The task is to find which of 13 crystals with the rock-salt structure has a bulk modulus of 82 GPa, within 9 GPa. We shall calculate the bulk modulus with LDA in VASP 6.6.1, taking one candidate after another. Here is the volume per atom of each candidate, as found in earlier calculations.

\begin{tabular}{lr}
\hline
candidate & volume per atom (Å³) \\
\hline
AlN & 8.1 \\
MgO & 9.0 \\
CdSe & 21.7 \\
AlAs & 17.8 \\
TaC & 10.8 \\
TiC & 9.7 \\
SnTe & 30.5 \\
LuN & 12.7 \\
ScP & 17.7 \\
NaF & 11.4 \\
BiSb & 30.7 \\
BaS & 31.3 \\
ScSe & 19.1 \\
\hline
\end{tabular}

Earlier results for crystals with the rock-salt structure show that those with a larger volume per atom mostly have a lower bulk modulus. We use this to guide our choice. We begin with BiSb, which gives a bulk modulus of 62 GPa. That is too low, so we pick a crystal with a smaller volume per atom: SnTe, whose volume per atom is 30.5 Å³. It gives 51 GPa. Against the rule of thumb, SnTe takes us further from the target. This shows that volume per atom is not the only thing that matters, but we continue. We are below the target, so we go to CdSe, whose volume per atom is smaller at 21.7 Å³. This gives 80 GPa. The result is near enough to 82 GPa, and this crystal is the one we wanted.